The task is to find the biaxial strain in the (10-10) plane that gives ScB2 (P6/mmm) a strain normal to the plane of 1.276 %. The result may differ from the target by 0.100 %. Each run uses CHGNet 0.3.0 in the chgnet package. Runs can be carried out at -1.6, -0.8, +0.8 and +1.6 % and at no other settings.

The search starts at +1.6 %. The result is -1.582 %. The current value is too low. From physics, a crystal that is stretched in a plane usually gets thinner across it. The search therefore moves to -0.8 %. This run gives 0.752 %. A linear estimate from the last two runs puts the target near -1.34 %. The closest setting that can be used is -1.6 %. The run there gives 1.264 %. This value is close enough to 1.276 %. The search ends after three runs.